Here 12 crystals that contain sodium are checked one at a time for a band gap of 1.430 eV, to within 0.200 eV, using HSEsol in the unnamed plane-wave code. Before the calculations, each structure was relaxed with PBEsol.

Already known for all candidates is the mean atomic mass, listed below.

```
candidate   structure  mean atomic mass (u)
NaGaTe2        I4/mcm                 86.98
NaHgP          P6_3mc                 84.85
Na2TaNbO6          R3                 41.58
NaLiTaNbO6         R3                 39.98
NaLiCr2F8        Immm                 23.83
NaLiO2           P3m1                 15.48
NaLiSe2          P3m1                 46.97
NaCoO2           R-3m                 28.48
Na4TiP2O9        Cmme                 21.61
Na2LiCuSe2      P-6m2                 45.73
NaSnP          P6_3mc                 57.56
Na2LiCuTe2      P-6m2                 61.94
```

We can use a trend seen before in crystals that contain sodium: a higher mean atomic mass mostly comes with a smaller band gap. It points to the next candidate.

Candidate one is NaSnP, which gives 1.091 eV. That is below the target. A crystal with a lower mean atomic mass should help, so NaLiSe2 (46.97 u) is next, giving 1.169 eV. That is too low, so next is a crystal with a lower mean atomic mass. This is Na2TaNbO6, at 41.58 u, and it gives 4.064 eV. Drawing a straight line through the last two results, the target should lie near a mean atomic mass of 46.48 u. The closest remaining candidate is Na2LiCuSe2 (45.73 u), which gave 1.466 eV. This crystal meets the target, and we stop.